This section identifies which of 8 crystals that contain scandium has a maximum zone-centre phonon frequency without LO shift of 331.4 cm⁻¹, within 10.0 cm⁻¹. We calculated candidates one by one with SevenNet-0 in SevenNet. The candidates and their volume per atom, taken from earlier calculations, are given below.

| candidate | structure | volume per atom (Å³) |
|---|---|---|
| Sc4InN5 | R3m | 14.95 |
| LiScN2O7 | C2 | 10.16 |
| ScAlN2 | P4/mmm | 10.13 |
| YScInN3 | P3m1 | 13.04 |
| YSc2N3 | P-3m1 | 12.63 |
| LuScPCl | R3m | 19.77 |
| ScAlBi2O6 | R3 | 12.66 |
| Sc4N3F3 | C2 | 13.00 |

Earlier results for crystals that contain scandium show that those with a larger volume per atom mostly have a lower maximum zone-centre phonon frequency without LO shift. We used this to guide the choice.

We began with YSc2N3, which gives 633.5 cm⁻¹. The value is too high. The next candidate, LuScPCl, has a larger volume per atom of 19.77 Å³ and gives 300.3 cm⁻¹. To raise the result, we chose Sc4InN5, whose volume per atom is smaller (14.95 Å³). This gives 626.3 cm⁻¹. The search ended without a match. From the results so far and the search rule, the wanted crystal should have a volume per atom between 14.95 Å³ and 19.77 Å³. None of the untried candidates lies in this range. The closest result was that of LuScPCl, with 300.3 cm⁻¹.